At what pressure does the minimum direct gap of MgZnBrN (R3m) reach 1.32 eV, to within 0.01 eV? We answer this with LDA calculations in CP2K. Since calculations could be done at 0, 0.5, 1 and 1.5 GPa only, the question must be answered among these values.

Starting at 0.5 GPa, we find 1.27 eV. We are below the target, but one result is not enough to fix the direction. A run at 1 GPa gives 1.30 eV. From a straight line through the two latest points, the target should lie at roughly 1.33 GPa. A run at 1.5 GPa, the nearest setting to this, yields 1.32 eV. That is close enough to 1.32 eV, and the search stops after three runs.